The task is to find the biaxial strain in the (001) plane that brings the band gap of In6TeSe4S (Cm) to 0.989 eV, within 0.010 eV. Each run is a calculation with PBE+D3(BJ) in Quantum ESPRESSO 7.5. The calculations are limited to the settings -3.6, -2.4, -1.2 and 0 %.

The first run is at 0 %. It gives 0.628 eV. A first result below the target at the outermost setting leaves only one direction open. The search therefore turns to −1.2 % and finds 0.825 eV. The linear estimate is −2.2 %. Of the available settings, −2.4 % is nearest. It yields 0.958 eV. The last step went the right way, but not far enough. We continue to −3.6 %. This gives 1.007 eV. No available setting meets the tolerance. The target 0.989 eV falls between the results for −3.6 % and −2.4 %, which are neighbours. We report −3.6 % as the closest, giving 1.007 eV. Linear interpolation puts the target near −3.2 %.